**Searching films with (100) faces for a specified ionisation energy**

Which of 9 films with (100) faces has an ionisation energy of 7.36 eV, within 0.10 eV, is determined by calculating the ionisation energy of one candidate at a time with PBEsol in GPAW 26.7.0. The candidates and their band gap, known from earlier calculations, are as follows.

| candidate | crystal structure | film | band gap (eV) |
|---|---|---|---|
| BaIF(100) | P4/nmm | 9.2 Å | 3.75 |
| SiO2(100) | P4_32_12 | 5.0 Å | 6.10 |
| In5BiSb4(100) | Imm2 | 4.7 Å | 0.98 |
| Zn2CdSeS2(100) | I-4m2 | 7.9 Å | 1.82 |
| Al2B3N5(100) | C2 | 9.4 Å | 3.47 |
| KLiZnS2(100) | I-4m2 | 5.9 Å | 1.38 |
| Si2CN4(100) | Aea2 | 13.8 Å | 3.73 |
| GaIn2SbAs2(100) | Imm2 | 6.5 Å | 0.26 |
| Mg3H2Cl4(100) | I4/mmm | 10.9 Å | 4.11 |

Within films with (100) faces, earlier results associate a larger band gap mostly with a higher ionisation energy, which guides the choice.

The first candidate is In5BiSb4(100), with a calculated ionisation energy of 4.73 eV.

Since the value falls short of the target, the search moves to a larger band gap and takes BaIF(100) (3.75 eV). Its result is 5.22 eV.

With the value too low, the next choice is SiO2(100), whose band gap of 6.10 eV is larger. The calculation gives 8.36 eV.

As the result lies above the target, Mg3H2Cl4(100) is chosen next for its smaller band gap of 4.11 eV. It yields 7.38 eV.

The value is within the tolerance of the target, so this is the crystal that was looked for, and four runs were needed.